Among 10 crystals that contain bromine, which one has a band gap of 6.1 eV to within 0.2 eV? We calculate the band gap with HSE03 in VASP 6.6.1, taking one candidate at a time. These calculations start from structures relaxed with r2SCAN, not with the method used for the properties themselves.

For every candidate we already know the mean atomic mass, as given in the following table.

```
candidate	structure	mean atomic mass (u)
K2CuSbBr6	Fm-3m	74.3
AgBr	rock salt	93.9
ScBr3	ReO3 type	71.2
AuBr	rock salt	138.4
VCuBr2F	P2/m	58.7
Na3ScBr4F2	I4/mmm	47.2
LiBr	rock salt	43.4
Cs2SnI4BrCl	I4mm	111.9
NaBr	rock salt	51.4
CsCu2Br3	Cmcm	83.3
```

The search is guided by a trend seen in earlier results for crystals that contain bromine, namely that those with a higher mean atomic mass mostly have a smaller band gap.

Starting with Na3ScBr4F2, we obtain a band gap of 4.7 eV.

Too low. Following the rule of thumb, we move to a lower mean atomic mass and calculate LiBr (43.4 u), which gives 6.0 eV.

This crystal therefore meets the target of 6.1 eV within the tolerance, and the search ends after two runs.